Problem: which of 8 crystals that contain silicon has a density of 2.81 g/cm³, within 0.10 g/cm³? The density is calculated for one candidate at a time with r2SCAN in VASP. The table gives the known mean atomic mass of the candidates.

| candidate | structure | mean atomic mass (u) |
|---|---|---|
| NbIr2MoSi2 | Pmn2_1 | 104.91 |
| HfTi7Si8 | Cm | 46.14 |
| TiSi4C5 | Imm2 | 22.03 |
| CaLaAuSi3 | Amm2 | 76.70 |
| Si2GeSnO8 | Pmmm | 31.29 |
| Si18GeSn | Cm | 34.84 |
| Cd3SiO | Imma | 76.26 |
| Si3Sb4 | P6_3/m | 81.61 |

Among crystals that contain silicon, earlier results show that the density is mostly higher where the mean atomic mass is higher. This rule guides the search.

Starting with Cd3SiO, the calculation gives a density of 6.72 g/cm³. To bring the result down, the search picks a crystal with a lower mean atomic mass: Si18GeSn (34.84 u). It gives 2.77 g/cm³. Here we have found the crystal in question, and no further run is needed.